Which of 11 films with (11-20) faces that contain nitrogen has an electron affinity of 3.28 eV, within 0.05 eV, is examined here with LDA in CP2K 2026.2, the electron affinity being calculated for one candidate at a time. The geometries used here had been obtained beforehand by relaxation with PBEsol. Values of the band gap are available from earlier calculations for all candidates and are collected in the table below.

| candidate | crystal structure | film | band gap (eV) |
|---|---|---|---|
| TiAlN2(11-20) | P3m1 | 6.3 Å | 0.366 |
| YScIn2N4(11-20) | R-3m | 6.7 Å | 0.282 |
| MgGeN2(11-20) | R3m | 9.6 Å | 0.712 |
| Al2PN(11-20) | P3m1 | 3.5 Å | 2.597 |
| AlInSbN(11-20) | P3m1 | 3.9 Å | 1.460 |
| Ga2AsN(11-20) | R3m | 7.1 Å | 0.500 |
| Al3InN4(11-20) | P3m1 | 4.8 Å | 1.100 |
| ScGaN2(11-20) | R-3m | 6.2 Å | 1.093 |
| GaAlN2(11-20) | P3m1 | 6.3 Å | 2.255 |
| GaInAsN(11-20) | P3m1 | 3.8 Å | 1.729 |
| HgSnN2(11-20) | P3m1 | 7.1 Å | 0.201 |

Earlier results for films with (11-20) faces that contain nitrogen show that those with a larger band gap mostly have a smaller electron affinity. This trend was used to guide the choice of candidates.

The search is begun with TiAlN2(11-20), giving 3.35 eV. To lower the result, a crystal with a larger band gap is selected: MgGeN2(11-20) (0.712 eV). Its calculation yields 4.41 eV. The rule of thumb is not borne out by MgGeN2(11-20), whose result lies further from the target. Factors other than the band gap are evidently involved, and further candidates are calculated. To lower the result, a crystal with a larger band gap is selected: GaAlN2(11-20) (2.255 eV). Its calculation yields 3.88 eV. The result lies above the target. Accordingly, Al2PN(11-20), whose band gap of 2.597 eV is larger, is calculated next and gives 3.28 eV. The search ends with Al2PN(11-20), whose value of 3.28 eV satisfies the target, after four runs.